The goal is to find the thickness of a film with (100) faces that gives LiAgF2 (Pmn2_1) a minimum direct gap of 1.61 eV, within 0.03 eV. Calculations with PBEsol in SIESTA are used for this. The structures used here come from an earlier relaxation with PBE. The calculations can only be done at 4.7, 6.3, 7.8 and 9.4 Å.

The first calculation is at 7.8 Å. The result is 1.69 eV.
So far the value is too high. A single run cannot show the direction. The next run is at 6.3 Å. It gives 1.91 eV.
The last step went the wrong way. So the next run is at 9.4 Å, on the other side. It gives 1.62 eV.
The target of 1.61 eV is met within the tolerance. The search took three runs.